### Screening crystals of space group P2/m that contain selenium for a given density of states near the Fermi level

We search 11 crystals of space group P2/m that contain selenium for a density of states near the Fermi level of 0.35 states/eV per atom, within 0.01 states/eV per atom. Each candidate is calculated in turn with LDA (VWN) in FLEUR. Before these calculations, the structures were relaxed with a different method, rev-vdW-DF2. The mean atomic mass of each candidate is already known. The table lists it.

| candidate | mean atomic mass (u) |
|---|---|
| TaReSe4 | 113.84 |
| TaMoSe4 | 98.80 |
| WSnSe4 | 103.07 |
| HfPdSe4 | 100.13 |
| MoSnSe2S2 | 72.79 |
| ReSnSe2S2 | 87.83 |
| WSnSe2S2 | 87.44 |
| TaPtSe4 | 115.32 |
| WPbSe4 | 117.82 |
| MoSnSe4 | 88.42 |
| CuWSe4 | 93.88 |

Earlier results for crystals of space group P2/m that contain selenium show that those with a higher mean atomic mass mostly have a lower density of states near the Fermi level. This guides the choice of candidate.

We start with TaPtSe4. The calculated density of states near the Fermi level is 0.55 states/eV per atom.

This lies above the target. We therefore try WPbSe4, whose mean atomic mass is higher, at 117.82 u. Its result is 0.35 states/eV per atom.

This meets the target of 0.35 states/eV per atom, so the search ends here.